This search looked for a crystal among 9 crystals of space group I-42d whose minimum direct gap was 4.4 eV to within 0.1 eV. Each candidate was calculated separately with GLLB-SC in GPAW 26.7.0. The geometries had been relaxed with a different method, r2SCAN, prior to these calculations. Values of mean atomic mass, available in advance for all candidates, are listed here.

```
candidate  mean atomic mass (u)
KGaSe2                    66.69
AlInP2                    50.94
CdSnP2                    73.27
InAlN2                    42.45
CdGeP2                    61.75
SnS2                      60.94
SiS2                      30.74
GeS2                      45.58
SiTe2                     94.43
```

Earlier results for crystals of space group I-42d showed that those with a higher mean atomic mass mostly had a smaller minimum direct gap. This guided the choice of candidates.

For the first candidate, SiS2, the calculated minimum direct gap was 5.4 eV.

Being too high, the value called for a crystal with a higher mean atomic mass. GeS2, at 45.58 u, was chosen and gave 4.4 eV.

The tolerance was met with this crystal, and the search ended.